Goal: find the biaxial strain in the (0001) plane at which MoS2 (P6_3/mmc) has an effective electron mass of 0.627 mₑ within 0.005 mₑ, using PBE+D3(BJ) calculations in GPAW 26.7.0. At settings other than -1, 0, +1 and +2 %, no runs can be done.

First run: 0 %, giving 0.584 mₑ. Since the value is too low and a single run cannot tell the direction, +2 % is tried next, giving 0.640 mₑ.

With the target between the values at 0 % and +2 %, the next run at +1 % gives 0.628 mₑ. This falls within the tolerance, so the search for 0.627 mₑ ends with three runs.